## Looking through crystals that contain barium for a wanted maximum zone-centre phonon frequency without LO shift

The task is to pick out, from 9 crystals that contain barium, a crystal whose maximum zone-centre phonon frequency without LO shift is 495 cm⁻¹ within 20 cm⁻¹. Candidates are run one after another with MACE-MPA-0 in MACE 0.3.16.

The candidates and their bulk moduli, known from earlier runs:

| candidate | structure | bulk modulus (GPa) |
|---|---|---|
| Ba2RuPbO6 | C2/m | 96.37 |
| BaCuO2 | Pmma | 83.38 |
| BaCoPdAs2 | I-4m2 | 54.42 |
| BaEuTi2O6 | P4/mmm | 175.07 |
| Ba2TaIrO6 | P4/mmm | 159.37 |
| Ba2Sr7 | P-3m1 | 11.20 |
| BaHfAl2O6 | P2_1/m | 70.63 |
| Ba2HfRuO6 | Fm-3m | 166.77 |
| BaSr2Ti3O9 | P-3m1 | 173.77 |

Guide for the search: among crystals that contain barium, the bulk modulus and the maximum zone-centre phonon frequency without LO shift have mostly risen together in earlier results, a higher bulk modulus going with a higher maximum zone-centre phonon frequency without LO shift.

Run 1: Ba2HfRuO6, with a maximum zone-centre phonon frequency without LO shift of 729 cm⁻¹.

The value is too high, so the next pick has a lower bulk modulus. Ba2RuPbO6, with 96.37 GPa, gives 509 cm⁻¹.

This crystal meets the target of 495 cm⁻¹. Search ended after two runs.